Target maximum zone-centre phonon frequency without LO shift: a search among crystals that contain gallium

Target: a maximum zone-centre phonon frequency without LO shift of 720.09 cm⁻¹, within 10.00 cm⁻¹, among 9 crystals that contain gallium. Candidates are calculated sequentially with PBEsol in VASP. For all candidates, the mean atomic mass is available in advance:

```
candidate    structure  mean atomic mass (u)
Al2Ga2Sb3As      P-4m2                    79
Ga3SbP4          I-42m                    57
ScGaO3             R-3                    33
AlGa2In2As5       Imm2                    77
Al3GaSb4         P-4m2                    80
AlGa4Sb2As3        R3m                    77
YAl2GaN4            Cm                    34
LiGaO2        P4_12_12                    27
Lu2GaInO6        P-3m1                    63
```

Among crystals that contain gallium, a higher mean atomic mass has mostly gone with a lower maximum zone-centre phonon frequency without LO shift in earlier results. The search uses this to decide which candidate to try.

The first candidate is Lu2GaInO6, with a calculated maximum zone-centre phonon frequency without LO shift of 658.40 cm⁻¹.

Since the value is too low, Ga3SbP4 is tried next because of its lower mean atomic mass of 57 u. Its result is 356.45 cm⁻¹.

The rule of thumb fails for Ga3SbP4, whose result lies further from the target. The mean atomic mass alone does not decide the outcome, and the search carries on. As the value falls short of the target, a crystal with a lower mean atomic mass is chosen next. This is LiGaO2, at 27 u, and the result is 725.42 cm⁻¹.

The value is close enough to 720.09 cm⁻¹, so this is the crystal required.